The biaxial strain in the (0001) plane at which CaCuP (P6_3/mmc) reaches a chosen mean nearest-neighbour distance

The task is to find the biaxial strain in the (0001) plane at which CaCuP (P6_3/mmc) has a mean nearest-neighbour distance of 2.569 Å, to within 0.003 Å. The mean nearest-neighbour distance is calculated with PET-MAD-S 1.6 in UPET. Keep in mind that the crystal can be computed at -1.5, -0.75, 0, +0.75 and +1.5 % only.

The first run, at 0 %, gives 2.556 Å. It is known that stretching a crystal usually moves its atoms apart. Since the value so far is too low, this points the search toward +1.5 %, and that setting gives 2.584 Å.

The linear estimate from the last two runs is about +0.70 %. The closest setting we can use is +0.75 %, and there the result is 2.570 Å. No more runs are needed, since this result is within the tolerance of the target.

The runs described so far are summarised in the following table, in the order they were made.

| strain (%) | mean nearest-neighbour distance (Å) |
|---|---|
| 0 | 2.556 |
| 1.5 | 2.584 |
| 0.75 | 2.570 |